For SnS2 (P6_3mc), we look for the number of layers that brings the band gap to 1.457 eV, to within 0.020 eV, using PBE+D3(BJ) calculations in GPAW. The available settings are limited to 1, 2, 3 and 4 layers.

At 4 layers, the first result is 1.276 eV.

Run one used an extreme setting, and its value was too low. That leaves settings on one side only, and 2 layers comes next, giving 1.462 eV.

Close enough to 1.457 eV, so no further runs are needed.